To find out at which pressure the density of CrMo3N4 (P-3m1) equals 8.51 g/cm³ to within 0.02 g/cm³, a series of SevenNet-0 calculations was run in SevenNet. Only the settings 0, 5, 10 and 15 GPa were available for the runs.

The first run, at 0 GPa, gives 8.39 g/cm³. It is known that pressure raises the density. As the current value was too low, this pointed towards 10 GPa, and that run returned 8.65 g/cm³.

A linear estimate from the last two runs puts the target near 4.6 GPa, so I chose the nearest available setting, 5 GPa, where the result is 8.52 g/cm³. As this falls within the allowed deviation from 8.51 g/cm³, the search stopped here, having taken three runs in total.